Using RPBE in GPAW, we work through 10 films that contain aluminium, one at a time, in search of an electron affinity of 3.99 eV within 0.04 eV. A relaxation with PBE provides the crystal structures used here.

For each candidate, the band gap is already known from earlier calculations:

| candidate | crystal structure | film | band gap (eV) |
|---|---|---|---|
| GaAlN2(11-20) | P3m1 | 7.9 Å | 2.11 |
| Al2Ga2AsP3(010) | Cm | 9.8 Å | 1.63 |
| AlAs(110) | zinc blende | 10.1 Å | 0.86 |
| AlGaB2N4(11-20) | P3m1 | 7.2 Å | 2.11 |
| Al3Sb2P(100) | I-4m2 | 10.6 Å | 0.45 |
| InAlN2(11-20) | – | 7 Å, Al at the surface | 1.10 |
| AlIn2AsP2(11-20) | P3m1 | 6.2 Å | 0.73 |
| GaAlSb2(11-20) | P3m1 | 11.0 Å | 0.99 |
| Al2PN(11-20) | R3m | 6.9 Å | 1.43 |
| Al3AsP2(100) | Pmn2_1 | 7.9 Å | 1.38 |

For films that contain aluminium, earlier results link a larger band gap to a mostly smaller electron affinity, and the search relies on this link. The first candidate is GaAlN2(11-20), and its electron affinity comes out as 3.43 eV. To bring the result up, we take a crystal with a smaller band gap, namely Al2PN(11-20) at 1.43 eV. Its result is 3.79 eV. From a linear estimate through the last two results, the target lies at a band gap of about 1.05 eV. The closest remaining crystal, InAlN2(11-20) (1.10 eV), gives 4.24 eV. A straight line through the last two results puts the target at a band gap of about 1.28 eV. Of the remaining candidates, Al3AsP2(100) comes closest, with 1.38 eV, and gives 4.20 eV. None of the untried candidates has a band gap between 1.38 eV and 1.43 eV, the range in which the results so far and the search rule place the wanted crystal. The search therefore ends after four runs without finding it. The closest value belongs to Al2PN(11-20), at 3.79 eV.